We sought which of 10 films that contain hafnium has an ionisation energy of 5.63 eV, within 0.20 eV, calculating the ionisation energy one candidate at a time with PBE in SIESTA 5.4.2. All calculations were carried out on structures that had been relaxed beforehand using PBEsol. The band gap of each candidate is known from earlier calculations and is listed in the following table.

| candidate | crystal structure | film | band gap (eV) |
|---|---|---|---|
| HfZnO3(11-20) | R3c | 5.3 Å | 2.94 |
| KLaHf2O6(100) | I-42m | 5.7 Å | 3.88 |
| BaHfTe3(100) | Pnma | 8.0 Å | 0.92 |
| HfO2(010) | P2_1/c | 7.8 Å | 2.23 |
| HfGeO4(010) | P2_1/m | 7.8 Å | 4.07 |
| Li2HfF6(10-10) | P-31m | 17.2 Å | 7.63 |
| ZrHfC2(10-10) | R-3m | 3.8 Å | 0.41 |
| Sr2HfTiO6(100) | I4/m | 11.2 Å | 3.05 |
| HfTiO4(001) | P2_1 | 10.2 Å | 2.78 |
| HfSnO4(100) | Cmmm | 13.6 Å | 1.47 |

Earlier results for films that contain hafnium show that those with a larger band gap mostly have a higher ionisation energy. This guides the choice among the candidates. For the first candidate, HfTiO4(001), the calculation gives 3.93 eV. Since the result falls short of the target, we moved to a larger band gap and calculated HfGeO4(010) (4.07 eV), obtaining 7.13 eV. On a linear estimate, the target should be met at a band gap near 3.47 eV. KLaHf2O6(100), with a band gap of 3.88 eV, is the nearest of the remaining crystals and gives 4.97 eV. The search therefore concludes without finding a suitable crystal. According to the guiding rule and the values obtained so far, the band gap of the wanted crystal should lie between 3.88 eV and 4.07 eV, but every untried candidate lies outside this window. The nearest value, 4.97 eV, was found for KLaHf2O6(100).